We want to find, among 8 lead-doped crystals that contain sulfur, one whose maximum gap near the Fermi level is 0.885 eV to within 0.030 eV. Each candidate is calculated in turn with PBE in GPAW.

The table below collects the change in volume per atom for every candidate, taken from earlier calculations.

```
candidate   crystal structure                      defect  change in volume (%)
GaInCu2S4                 I-4  Pb-doped, cell of 32 atoms                   5.6
LiGaS2                    R3m  Pb-doped, cell of 28 atoms                   7.9
In2S3                    R-3c  Pb-doped, cell of 30 atoms                   1.9
AlInCu2S4                 I-4  Pb-doped, cell of 32 atoms                   5.5
Na5AuSO2               P4/mmm  Pb-doped, cell of 36 atoms                   0.3
Cu2ZnSnS4                 I-4  Pb-doped, cell of 32 atoms                   5.4
InCuGeS4                  I-4  Pb-doped, cell of 35 atoms                   2.2
Ga2In2SeS3                 Pm  Pb-doped, cell of 32 atoms                  -0.5
```

The choice is guided by a pattern seen in earlier results for lead-doped crystals that contain sulfur: a larger change in volume per atom mostly comes with a smaller maximum gap near the Fermi level.

A first calculation for Pb-doped LiGaS2 gives a maximum gap near the Fermi level of 0.466 eV.

Below target. The next choice is Pb-doped AlInCu2S4, with a smaller change in volume per atom of 5.5 %. Its result is 0.615 eV.

The linear estimate from the last two results is a change in volume per atom of about 1.2 %, so we take Pb-doped In2S3, whose change in volume per atom of 1.9 % is nearest among those left. It gives 0.215 eV.

With Pb-doped In2S3 the value moved the wrong way, so factors other than the change in volume per atom must play a part. The search goes on. Because the result is too low, we choose Pb-doped Ga2In2SeS3 next, whose change in volume per atom of -0.5 % is smaller. Its value is 0.885 eV.

This is the crystal we were looking for, so the search ends here, after four runs.